**SrTi2PbO6 (Pmm2): choice of shear strain between [001] and [100] for a target mean nearest-neighbour distance**

Question: which shear strain between [001] and [100] brings the mean nearest-neighbour distance of SrTi2PbO6 (Pmm2) to 2.0096 Å, within 0.0009 Å? Method: MACE-MPA-0 in MACE 0.3.16. Only 0, +1.5, +3 and +4.5 % can be used as settings.

The search starts at 0 %. The result there is 2.0269 Å. The first run sat at the edge of the available settings. It came out too high. Settings on only one side are left to try. The run with +1.5 % gives 2.0182 Å.

By a straight line through the last two results, the target lies at about +3.0 %. +3 % is the nearest setting that can be used. It gives 2.0120 Å. The last step went the right way but not far enough. The next run is at +4.5 %, further on. It gives 2.0076 Å. +3 % and +4.5 % are neighbouring settings. The target of 2.0096 Å lies between their results. Neither result is within the tolerance. The closer one is +4.5 %, with 2.0076 Å. A straight line between the two results reaches 2.0096 Å at about +3.8 %.